A density of states at the Fermi level of 0.193 states/eV per atom, within 0.030 states/eV per atom, is wanted from one of 8 crystals that contain bismuth. Calculations with PBE in FLEUR test the candidates one after another. Before these calculations, each structure was relaxed with PBEsol.

As a guide, here is the known mean atomic mass of every candidate.

```
candidate   structure  mean atomic mass (u)
ScBi        rock salt                 127.0
Gd2GaAu2Bi      P-6m2                 164.5
Nd2GaAu2Bi      P-6m2                 160.2
Mg2NbBiN4       I-4m2                  50.8
Mg2TaBiN4       I-4m2                  61.8
FeMoBiP          P3m1                  97.9
Al2BiP           R-3m                  73.5
SrHfBi2Sb4     P4/mmm                 146.4
```

Among crystals that contain bismuth, those with a higher mean atomic mass mostly have a higher density of states at the Fermi level, according to earlier results. The search follows this. The first candidate is Gd2GaAu2Bi. Its density of states at the Fermi level comes out as 0.600 states/eV per atom. This lies above the target. We move to a lower mean atomic mass and pick SrHfBi2Sb4 (146.4 u). It gives 0.725 states/eV per atom. The result for SrHfBi2Sb4 went the wrong way. The mean atomic mass does not fully control the result. The search continues. Since the value is too high, the next candidate has a lower mean atomic mass. That is ScBi, with 127.0 u. Its result is 0.187 states/eV per atom. So this crystal is the one. The search took three runs.